## Search over pressure for a set lattice parameter a of Ge5Te4S (I4/mmm)

The question is which pressure brings the lattice parameter a of Ge5Te4S (I4/mmm) to 4.10 Å, within 0.01 Å. Calculations with PBE in Quantum ESPRESSO 7.5 answer it. Runs are possible only at 0, 1, 2 and 4 GPa.

The search starts at 0 GPa. The result is 4.19 Å. The value so far is too high. It is known that pressure usually shortens the lattice parameters. This points to 1 GPa. The run there gave 4.16 Å. The direction was right, the step too short. So the search continues to 2 GPa. The result is 4.14 Å. The linear estimate from the last two runs is about 4.0 GPa. The closest setting on offer is 4 GPa. The result is 4.09 Å. This is close enough to 4.10 Å. The search is complete.